TiSiC2 (P3m1) and its surface energy: a scan of thickness of a film with (11-20) faces

Runs with PBEsol in Quantum ESPRESSO 7.5 are used to determine the thickness of a film with (11-20) faces at which TiSiC2 (P3m1) has a surface energy of 2.052 J/m², within 0.009 J/m². The settings open to calculation are limited to 4.9, 6.5, 8.1 and 9.7 Å.

The first run, at 4.9 Å, gives 2.239 J/m². With the first result too high at an end of the range, only one side of the settings was left to try. Setting 8.1 Å came next and yielded 2.084 J/m². Continuing in the same direction, the next run at 9.7 Å gives 2.052 J/m². This meets the target within the tolerance, so the search is complete after three runs.

Below is the full set of runs, listed in the order performed.

| thickness (Å) | surface energy (J/m²) |
|---|---|
| 4.9 | 2.239 |
| 8.1 | 2.084 |
| 9.7 | 2.052 |